Searching elemental crystals for a given Fermi velocity

The goal: among 12 elemental crystals, find a Fermi velocity of 3.488 ×10⁵ m/s. Within 0.400 ×10⁵ m/s is fine. The Fermi velocity comes from PBE+D2, run in Quantum ESPRESSO, candidate by candidate. We already know the mean nearest-neighbour distance of each candidate from earlier calculations. Here they are.

| candidate | structure | mean nearest-neighbour distance (Å) |
|---|---|---|
| Ni | fcc | 2.4463 |
| Sn | fcc | 3.4679 |
| Ag | P6_3/mmc | 2.9172 |
| Se | Pm-3m | 2.7969 |
| Co | fcc | 2.4531 |
| Se | C2/m | 2.6635 |
| Sn | bcc | 3.2953 |
| Ag | fcc | 2.9062 |
| Co | hcp | 2.4372 |
| Tc | hcp | 2.6840 |
| Sn | I4_1/amd | 3.0012 |
| Ru | hcp | 2.6315 |

Earlier results on elemental crystals tell us something. Mean nearest-neighbour distances and Fermi velocities mostly rise together there. A larger mean nearest-neighbour distance points to a higher Fermi velocity. That guides the search.

Let's begin with Se (C2/m). We get 5.772 ×10⁵ m/s. Above target. Next is Co (fcc), whose mean nearest-neighbour distance is smaller, at 2.4531 Å. We get 3.888 ×10⁵ m/s. That matches 3.488 ×10⁵ m/s. This is the one. It took two runs.